Which of 15 crystals of two elements has a density of 11.4 g/cm³, within 0.3 g/cm³? The density is calculated for one candidate at a time, with PBE in VASP. The table below gives the known mean atomic mass of every candidate.

```
candidate    structure  mean atomic mass (u)
PbF2            rutile                 81.73
Si3C2            P-6m2                 21.66
TiTa            P4/nmm                114.41
YP3             I4/mmm                 45.46
KF                  Cm                 29.05
Cs3Cu           I4/mmm                115.57
SbO4            I4/mmm                 37.15
Bi4Te           P6/mmm                192.70
NbAs            I4_1md                 83.91
Ti3Si2           Pm-3m                 39.95
Zr3W             Im-3m                114.38
SnO2       cubic Laves                 50.24
KGe5             I-4m2                 67.04
MoPb2           P6/mmm                170.12
GaCd         rock salt                 91.07
```

Among crystals of two elements, a higher mean atomic mass mostly goes with a higher density, according to earlier results. The search made use of this.

The search begins with SbO4, which gives 4.5 g/cm³.

The value is too low. The search moves to a higher mean atomic mass. MoPb2, with 170.12 u, gives 11.6 g/cm³.

This is the crystal that was looked for. No further crystals were checked.